Goal: a density of 6.06 g/cm³ for Sr2RuO4 (I4/mmm), within 0.02 g/cm³, by choosing the biaxial strain in the (001) plane. Method: PBEsol, run in Quantum ESPRESSO 7.5. Runs are available only at -4.5, -3, -1.5 and 0 %.

The starting point is -3 %. There the value is 6.34 g/cm³. So far the value is too high. We know that stretching a crystal usually lowers its density. The search therefore moves to 0 %. The result is 6.07 g/cm³. This meets the target within the tolerance. The search took two runs.